The question is which biaxial strain in the (10-10) plane brings the volume per atom of Ru (hcp) to 13.01 Å³ within 0.05 Å³. It is answered by runs with PET-OMAD-S in UPET 0.3.1. Results can be obtained at -3, -1.5, 0, +1.5 and +3 % only.

The first run, at 0 %, gives 13.31 Å³. So far the value is too high. It is known that stretching a crystal usually gives it more volume. This points to -1.5 % as the next setting. The result is 13.04 Å³. The run at -1.5 % gives 13.04 Å³, which meets the target. The search took two runs.